The aim is to find the biaxial strain in the (0001) plane at which VMn4Cr2W (R-3m) has a density of states near the Fermi level of 1.35 states/eV per atom, within 0.01 states/eV per atom. The runs use PBEsol in VASP 6.6.1. The possible settings are 0, +0.75, +1.5 and +2.25 %. Values between them were not calculated.

The first run is made at 0 %. The result is 1.31 states/eV per atom.

A result that is too low at an extreme setting leaves settings on one side only. The search therefore continued with +1.5 %. This run gave 1.38 states/eV per atom.

A straight line through the last two runs reaches the target at about +0.86 %. The nearest available setting is +0.75 %. It gives 1.35 states/eV per atom.

This is within the tolerance, and the search ended.